## Screening crystals that contain nitrogen for a target minimum direct gap

Sought is the one among 11 crystals that contain nitrogen whose minimum direct gap equals 1.231 eV within 0.100 eV. Each candidate is calculated in turn with TPSS using VASP. Structural relaxation preceded the calculations and was done with PBE.

For each candidate, the table gives the known mean atomic mass.

| candidate | mean atomic mass (u) |
|---|---|
| NbN (I4_1md) | 53.46 |
| Ba3BiN (P6_3/mmc) | 127.00 |
| TiCdSbN (P3m1) | 74.01 |
| Al3GaIn2N6 (Cm) | 38.70 |
| MgSiN2 (Pna2_1) | 20.10 |
| Y2Al3GaN6 (Cm) | 34.38 |
| BC2N (P222_1) | 12.21 |
| Zr3Si3N8 (P-6) | 33.57 |
| ScGa2B3N6 (P3m1) | 25.07 |
| HfGeN2O (Cc) | 59.03 |
| ScAlN2 (I4_1/amd) | 24.99 |

Among crystals that contain nitrogen, a higher mean atomic mass has mostly gone with a smaller minimum direct gap in earlier results, and the search uses this as a guide. Starting with HfGeN2O, the calculation gives 3.543 eV. Since the result is too high, the next candidate has a higher mean atomic mass. Ba3BiN, with 127.00 u, gives 0.756 eV. For TiCdSbN, chosen for its lower mean atomic mass of 74.01 u after a result that was too low, the calculation gives 0.859 eV. No untried candidate has a mean atomic mass between 59.03 u and 74.01 u, which is where the results and the search rule place the wanted crystal. The search therefore stops here. Of the crystals computed, TiCdSbN came closest, with 0.859 eV.